Target: a density of 5.01 g/cm³ ± 0.02 g/cm³ for Ga3As2P (P3m1). The setting varied is pressure, and each run is a PET-OMat-S calculation in UPET. The available settings are limited to 0, 2, 4 and 6 GPa.

Run 1 is at 2 GPa and gives 4.87 g/cm³.

It is known that pressure raises the density. As the value at this point was too low, 4 GPa was chosen next and returned 5.00 g/cm³. This meets the target within the tolerance, and the search finished after two runs.